The question here is which of 11 crystals of two elements has a density of 6.069 g/cm³, within 0.400 g/cm³. The density was calculated with r2SCAN in the unnamed code, for one candidate at a time.

The mean atomic mass of every candidate is known in advance and is listed below.

| candidate | structure | mean atomic mass (u) |
|---|---|---|
| TiAl | Pnma | 37.4 |
| ScZr3 | Cu3Au type | 79.7 |
| CuI | zinc blende | 95.2 |
| RuW | P4/mmm | 142.5 |
| Ta3Mo2 | I4/mmm | 146.9 |
| Ag3Pt | Cu3Au type | 129.7 |
| HfRh3 | Cu3Au type | 121.8 |
| BaCa5 | C2/m | 56.3 |
| ZnN | zinc blende | 39.7 |
| NaIn | Fd-3m | 68.9 |
| Nb2W | P-3m1 | 123.2 |

Earlier results for crystals of two elements show that those with a higher mean atomic mass mostly have a higher density. We use this to guide the choice of candidates. A first calculation for RuW gives 16.066 g/cm³. Since the result is too high, we moved to a lower mean atomic mass and calculated BaCa5 (56.3 u), obtaining 2.014 g/cm³. A straight line through the last two results puts the target at a mean atomic mass of about 81.2 u. Of the candidates left, ScZr3 comes nearest (79.7 u), and it gives 5.647 g/cm³. The linear estimate based on the last two results is a mean atomic mass of about 82.4 u. We therefore calculated CuI, whose mean atomic mass of 95.2 u is the closest among those left, and obtained 5.791 g/cm³. That matches the target of 6.069 g/cm³, so this is the crystal sought, found after four runs.